**Crystals that contain chlorine with a chosen band gap**

Using GPAW with HSE06@PBE, the band gap is calculated for one of 9 crystals that contain chlorine after another, until one comes within 0.1 eV of 5.5 eV. The crystal structures were relaxed with r2SCAN before these calculations. Below is the mean atomic mass of each candidate, known beforehand.

```
candidate          structure  mean atomic mass (u)
Cs2CdPbCl6            P4/mmm                 79.81
Ca2Cl2O                 Cmmm                 33.41
TlCl               rock salt                119.91
SnPbCl2F2               P4mm                 72.47
CsZnCl3     cubic perovskite                 60.93
CsGeBr2Cl                 Cm                 80.16
YCl3                  P6_3/m                 48.81
LuYCl6                 Fm-3m                 59.57
K3SbCl6                Fm-3m                 45.18
```

In earlier results for crystals that contain chlorine, the ones with a higher mean atomic mass mostly had a smaller band gap. This serves as a guide for the search.

Starting with TlCl, the calculation gives 3.1 eV. Too low. Moving to a lower mean atomic mass, the next choice is Cs2CdPbCl6 (79.81 u), which yields 2.0 eV. Cs2CdPbCl6 breaks the rule of thumb, moving away from the target. So the mean atomic mass is only a rough guide, and the search goes on from here. Since the result is below the target, a crystal with a lower mean atomic mass comes next. Ca2Cl2O, at 33.41 u, gives 5.5 eV. That is close enough to 5.5 eV, which makes this the crystal the search was after.